# Matching a wanted maximum zone-centre phonon frequency without LO shift within crystals of three elements

Target: maximum zone-centre phonon frequency without LO shift of 372.0 cm⁻¹ ± 20.0 cm⁻¹ among 11 crystals of three elements. Candidates are calculated one by one with PET-MAD-S 1.6 in UPET 0.3.1.

Each candidate's bulk modulus is already known from earlier calculations, as listed below.

| candidate | bulk modulus (GPa) |
|---|---|
| Ta2NbGe6 (C222) | 139.8 |
| ScIn5N6 (P3m1) | 138.0 |
| Mg2AsBr (R3m) | 29.7 |
| ZrHf5N6 (P-62m) | 215.0 |
| NaAg4Cl5 (C2/m) | 42.3 |
| RuMoN2 (Pnnm) | 290.7 |
| Cu5SeS4 (R3m) | 90.0 |
| Al6Cu3Pt (Pm) | 120.5 |
| WMo3N4 (C2/m) | 306.2 |
| Li4AgBr5 (R-3m) | 30.9 |
| Zn3Ag3Au2 (P4mm) | 93.7 |

Earlier results for crystals of three elements show that those with a higher bulk modulus mostly have a higher maximum zone-centre phonon frequency without LO shift. This guides the choice of the next candidate.

ScIn5N6 is calculated first and gives 622.8 cm⁻¹. Too high. Mg2AsBr, whose bulk modulus is 29.7 GPa, is lower in bulk modulus and gives 368.9 cm⁻¹. This crystal matches the target within the tolerance, which ends the search after two runs.